This search covers 9 crystals that contain hafnium. The goal is a band gap of 1.3 eV within 0.1 eV, and candidates are calculated one after another using LDA in GPAW. The candidates and their known mean atomic mass are listed below.

```
candidate       structure  mean atomic mass (u)
HfPdPb       half-Heusler                164.04
Hf2InAg              P4mm                144.92
Hf2Cu              I4/mmm                140.18
HfSi2GeN4O2            P1                 39.53
HfRhAs       half-Heusler                118.77
Hf3GeSn4N8             Pm                 74.69
Zr2HfTiO8              P1                 44.73
HfTiSi4              C2/m                 56.45
Sr3ZrHf2O9         P4/mmm                 57.00
```

For crystals that contain hafnium, previous results indicate that the band gap mostly falls as the mean atomic mass rises: a higher mean atomic mass tends to mean a smaller band gap. The choice of candidate follows this trend.

The calculation for HfRhAs, our first candidate, returns 0.5 eV. To bring the value up toward the target, we try a lower mean atomic mass. Hf3GeSn4N8, at 74.69 u, gives 1.3 eV. This is close enough to the target, and the search among the candidates ends here after two runs.